**Finding the pressure that gives Sr2Zr2Se5O (Amm2) the lattice parameter c we want**

For Sr2Zr2Se5O (Amm2), we look for the pressure that brings the lattice parameter c to 11.4043 Å, within 0.0400 Å. Each run uses PBE in GPAW. We can only run calculations at 0, 1.5, 3 and 4.5 GPa, so those are the settings we have to work with.

At 3 GPa, our first calculation gives 11.5479 Å. Right now we are too high. Here the physics helps: pressure usually shortens the lattice parameters. That points us to 4.5 GPa, which gives 11.4061 Å. That falls inside the tolerance around the target, and we are done after two runs.